I wanted to find the strain along [001] under uniaxial stress at which the density of Sc2GaN3 (I4/mmm) reaches 5.27 g/cm³, within 0.01 g/cm³, using PBEsol calculations in Quantum ESPRESSO 7.5. In this setup, runs are possible only at -4.5, -3, -1.5 and 0 %.

The first run, at -4.5 %, gave 5.32 g/cm³.

So far the result is too high. It is known that stretching a crystal usually lowers its density. On that basis I continued with -1.5 %, which gave 5.27 g/cm³.

The result lies within the tolerance of the target, so no further runs are needed.